**Search among crystals of space group I-4m2 for a wanted formation energy**

Question: which of 14 crystals of space group I-4m2 has a formation energy of -1.0212 eV/atom, within 0.0600 eV/atom? The formation energy is calculated for one candidate at a time with PBEsol in SIESTA 5.4.2.

Known in advance for all candidates: the mean atomic mass.

| candidate | mean atomic mass (u) |
|---|---|
| In3AsP2 | 80.22 |
| GaIn2P3 | 65.38 |
| Li2FeCuO4 | 24.66 |
| In5As2N3 | 76.60 |
| In2BSb3 | 100.95 |
| PbBi2Te4 | 162.22 |
| Sn4Pb | 136.41 |
| Ga3AsP2 | 57.67 |
| Li2CoCuO4 | 25.04 |
| FePdB2 | 45.97 |
| Al3AsP2 | 36.30 |
| CdHg4Te5 | 155.28 |
| SnBi2Te4 | 149.58 |
| FeSbO4 | 40.27 |

Guide for the search: in crystals of space group I-4m2, earlier results pair a higher mean atomic mass mostly with a higher formation energy.

1. For PbBi2Te4, calculated first, the result is -0.1144 eV/atom.
2. Since the value is above the target, In3AsP2 follows, with its lower mean atomic mass of 80.22 u. It gives -0.2019 eV/atom.
3. A lower mean atomic mass should lower the result. Candidate Li2FeCuO4 (24.66 u) gives -1.4564 eV/atom.
4. A straight line through the last two results puts the target at a mean atomic mass of about 43.93 u. Nearest among those left: FePdB2 (45.97 u), giving -0.2247 eV/atom.
5. The last two results, joined by a straight line, place the target near a mean atomic mass of 32.19 u. Of the remaining candidates, Al3AsP2 (36.30 u) is closest. Result -0.5273 eV/atom.
6. The result is too high. The next candidate is Li2CoCuO4, with a lower mean atomic mass of 25.04 u. It gives -1.3120 eV/atom.

End of search, six runs in total. By the results and the rule used to choose candidates, the mean atomic mass sought lies between 25.04 u and 36.30 u. No untried candidate has a mean atomic mass in this window. Closest: Li2CoCuO4, with -1.3120 eV/atom.